We ask at which pressure the volume per atom of Pb2SeS (R-3m) reaches 25.311 Å³, within 0.040 Å³, and answer this with LDA calculations in CP2K. Runs are available at 0, 0.5, 1 and 2 GPa and at no other settings.

A first run at 0 GPa returns 25.747 Å³.
The value so far is too high. Since pressure lowers the volume per atom, the next run moved to 1 GPa, which gave 25.334 Å³.
The result falls within the tolerance, so this setting is the one we keep.